Volume per atom of TaGe2 (fluorite) as a function of biaxial strain in the plane normal to [001]

This section searches for the biaxial strain in the plane normal to [001] that gives TaGe2 (fluorite) a volume per atom of 21.03 Å³, with a tolerance of 0.08 Å³. All runs use PBEsol, as implemented in the unnamed code. Calculations are available only at -2.38, 0, +0.88 and +0.95 %.

A first calculation at 0 % gives 19.75 Å³.

This is too low, and one run does not show in which direction to go, so a second run is made at −2.38 %. It gives 21.01 Å³. With this result inside the tolerance, the search is complete after two runs.